Question: at which biaxial strain in the (010) plane does the mean nearest-neighbour distance of TaReMo2S8 (Pmm2) reach 2.407 Å, within 0.001 Å? I answer it with rev-vdW-DF2 calculations in VASP. The settings available to me are -1.5, -1, -0.5 and 0 %, and no others.

First run at -1 %: 2.404 Å. The value so far is too low. Since stretching a crystal usually moves its atoms apart, I moved to -0.5 %, which gives 2.408 Å. Close enough to 2.407 Å. I stop the search after two runs.